## Finding the biaxial strain in the (001) plane that gives CaSn3 (Cu3Au type) the wanted volume per atom

The question here is what biaxial strain in the (001) plane brings the volume per atom of CaSn3 (Cu3Au type) to 25.519 Å³, to within 0.030 Å³. Calculations with PBEsol in GPAW answer it. The settings we could run are -0.75, 0, +0.75 and +1.5 %. Nothing in between was computed.

First run at 0 %: 25.722 Å³. Stretching a crystal usually gives it more volume. Given that the value is too high, −0.75 % is the sensible next setting, and it gives 25.506 Å³. This one is inside the tolerance, and the search ends with two runs. If one wanted exactly 25.519 Å³, interpolation points to about −0.705 %.